The question was which of 16 crystals of space group P3m1 that contain iodine had a maximum zone-centre phonon frequency without LO shift of 210.89 cm⁻¹, within 9.00 cm⁻¹. We calculated the maximum zone-centre phonon frequency without LO shift one candidate at a time, with PBEsol in VASP. The table below gave the mean atomic mass of each candidate, known before the search started.

```
candidate,mean atomic mass (u)
Ca2SbI,82.20
Mg2AsI,62.61
Cd2PI,95.67
Zn2AsI,83.15
Sn2SbI,121.52
Ag2PbAsI,124.95
NaAg2IBr2,87.57
Li2ICl,44.06
Zn2PI,72.16
MgZnSbI,84.59
Ca2AsI,70.49
Ca2PI,59.51
Ca2BiI,104.01
Cu2ICl,72.36
MgZnPI,61.89
LiCuIBr,69.32
```

We relied on a trend from earlier results for crystals of space group P3m1 that contain iodine: a higher mean atomic mass mostly came with a lower maximum zone-centre phonon frequency without LO shift.

1. We picked MgZnSbI to start with, and it came out at 291.51 cm⁻¹.
2. That was too high, so the next crystal had a higher mean atomic mass. It was Ca2BiI, with 104.01 u, and it gave 204.78 cm⁻¹.

That matched the target of 210.89 cm⁻¹, and the search ended after two runs.